One at a time, candidates from 11 crystals that contain barium are calculated with PBEsol in GPAW until one shows a formation energy of -1.16 eV/atom, within 0.10 eV/atom. Earlier calculations give the volume per atom of each candidate, as listed below.

```json
[
  {"candidate": "BaBiBrO2 (I4mm)", "volume per atom (Å³)": 22.14},
  {"candidate": "Ba2CaWSe6 (I4/m)", "volume per atom (Å³)": 27.58},
  {"candidate": "BaSrTi2O6 (Fm-3m)", "volume per atom (Å³)": 12.26},
  {"candidate": "BaAl9Fe2 (P6/mmm)", "volume per atom (Å³)": 17.87},
  {"candidate": "BaTiB2O6 (R-3)", "volume per atom (Å³)": 11.96},
  {"candidate": "Ba3Ti2PbO9 (Cmmm)", "volume per atom (Å³)": 13.57},
  {"candidate": "Ba2MgI2Cl4 (I4/mmm)", "volume per atom (Å³)": 36.14},
  {"candidate": "Ba2HfTiO6 (Fm-3m)", "volume per atom (Å³)": 13.50},
  {"candidate": "BaSrTi2O6 (Amm2)", "volume per atom (Å³)": 12.30},
  {"candidate": "BaAl4 (I4/mmm)", "volume per atom (Å³)": 23.05},
  {"candidate": "BaCaSn2O6 (Imm2)", "volume per atom (Å³)": 13.33}
]
```

Earlier results for crystals that contain barium show that those with a larger volume per atom mostly have a higher formation energy. This relation guides the choice among the candidates.

First, BaCaSn2O6 is calculated. Its formation energy comes out as -2.28 eV/atom.

To raise the value, a crystal with a larger volume per atom is needed. BaBiBrO2, with 22.14 Å³, gives -1.93 eV/atom.

The result is too low. The next candidate therefore has a larger volume per atom: Ba2CaWSe6, at 27.58 Å³, which gives -1.20 eV/atom.

It is thus the crystal that was looked for.